The 12 crystals that contain yttrium considered here are calculated one at a time with LDA in VASP, until one gives a density of states near the Fermi level of 0.887 states/eV per atom within 0.040 states/eV per atom.

The mean nearest-neighbour distance of each candidate is known from earlier calculations and is listed below.

\begin{tabular}{lr}
\hline
candidate & mean nearest-neighbour distance (Å) \\
\hline
YCd (CsCl type) & 3.1575 \\
YFeAsO (P4/nmm) & 2.2404 \\
Y5P2N3 (R-3m) & 2.5068 \\
YIr2Si2 (I4/mmm) & 2.5223 \\
YAg2 (cubic Laves) & 2.9196 \\
RbYCuN2 (P-4m2) & 2.3425 \\
YCoTeSe (P3m1) & 2.5739 \\
Y3Ga3In2 (P-6m2) & 3.0220 \\
YPt2 (cubic Laves) & 2.8232 \\
YMgPt (P-62m) & 2.7954 \\
DyY (CsCl type) & 3.3604 \\
YIn3N4 (Pm-3m) & 2.3382 \\
\hline
\end{tabular}

In earlier results for crystals that contain yttrium, those with a larger mean nearest-neighbour distance have mostly shown a higher density of states near the Fermi level. The search makes use of this.

The first candidate is YIn3N4, with a density of states near the Fermi level of 0.091 states/eV per atom. The value lies below the target, so YIr2Si2, whose mean nearest-neighbour distance of 2.5223 Å is larger, is calculated next, giving 0.343 states/eV per atom. Drawing a straight line through the two latest results gives a mean nearest-neighbour distance of roughly 2.9197 Å. YAg2, with 2.9196 Å, is nearest among those remaining and returns 0.870 states/eV per atom. With the target of 0.887 states/eV per atom met within the tolerance, the search ends here, after three runs, with this crystal.